Finding a set volume per atom among crystals of three elements

Task: among 14 crystals of three elements, find one with a volume per atom of 13.9 Å³, within 0.7 Å³. Method: PET-MAD-S 1.6. Program: UPET. One candidate per run. For every candidate, the mean atomic mass is known in advance. It is listed below.

| candidate | mean atomic mass (u) |
|---|---|
| TlCdI3 (Cmcm) | 139.5 |
| HfV3N4 (R-3m) | 48.4 |
| ZnHgP (half-Heusler) | 99.0 |
| Cd2Pb3Se5 (C2/m) | 124.1 |
| Mg2TeS (P-4m2) | 52.1 |
| AlGa2Sb3 (P3m1) | 88.6 |
| Ga5InAs6 (P3m1) | 76.1 |
| Ge2TeSe (P4/mmm) | 88.0 |
| Hg3Se2S (Imm2) | 132.0 |
| Al2CdSe4 (spinel) | 68.9 |
| ZrHf3N4 (Pm-3m) | 85.3 |
| V2Cd2O7 (C2/m) | 39.9 |
| NbRhO4 (I4_1md) | 43.3 |
| NaYF4 (R-3m) | 31.3 |

Earlier data on crystals of three elements: mean atomic mass and volume per atom mostly rise together. So a higher mean atomic mass points to a larger volume per atom. This guides the selection.

Run 1 is for AlGa2Sb3. It gives 29.1 Å³.

Above the target. Next candidate: NaYF4, with a lower mean atomic mass of 31.3 u. Result: 13.8 Å³.

The result is within the tolerance. This crystal is the answer. The search took two runs.